# Identification of a crystal with a given gap between filled and empty levels among sulfur-doped crystals that contain oxygen

Among 9 sulfur-doped crystals that contain oxygen, one with a gap between filled and empty levels of 5.6 eV, within 0.1 eV, was sought. The gap between filled and empty levels was calculated for one candidate at a time with the unnamed code at the HISS level.

The candidates are listed below together with their change in volume per atom, taken from earlier calculations.

| candidate | crystal structure | defect | change in volume (%) |
|---|---|---|---|
| SrTiO3 | I4/mcm | S-doped, cell of 40 atoms | 3.4 |
| MgWO4 | P2/c | S-doped, cell of 24 atoms | 9.6 |
| PbO2 | Pa-3 | S-doped, cell of 48 atoms | 2.1 |
| Ta2VO6 | P4_2/mnm | S-doped, cell of 36 atoms | 2.8 |
| Sr3V2O8 | R-3m | S-doped, cell of 52 atoms | 2.9 |
| CuScO2 | P6_3/mmc | S-doped, cell of 32 atoms | 2.0 |
| GaAgO2 | Pna2_1 | S-doped, cell of 32 atoms | 2.9 |
| Mg2BiAsO6 | Cmcm | S-doped, cell of 40 atoms | 3.6 |
| ZnAl2O4 | spinel | S-doped, cell of 28 atoms | 4.7 |

The selection is guided by earlier results for sulfur-doped crystals that contain oxygen, in which a larger change in volume per atom mostly went with a larger gap between filled and empty levels.

The calculations began with S-doped SrTiO3, whose gap between filled and empty levels came out as 3.5 eV. Since the last result was too low, a candidate with a larger change in volume per atom was taken. For S-doped ZnAl2O4 (4.7 %), 5.6 eV was obtained. The target of 5.6 eV is thus met within the tolerance, and the search is concluded after two runs.